For ZnGeAs2 (I-42d), which biaxial strain in the (001) plane brings the minimum direct gap to 0.676 eV, within 0.030 eV? Each trial is an HSE03 calculation in VASP. All structures were first relaxed with r2SCAN. The calculations here then started from them. The available settings are 0, +1.5, +3 and +4.5 %. There are no runs at any other setting.

The first run is at +4.5 % and gives 0.344 eV.

Too low at an extreme setting means the search can only move one way. The next run uses +1.5 % and returns 0.696 eV.

That is within the tolerance, so the search stops here.

Between the runs, interpolation puts exactly 0.676 eV at roughly +1.67 %.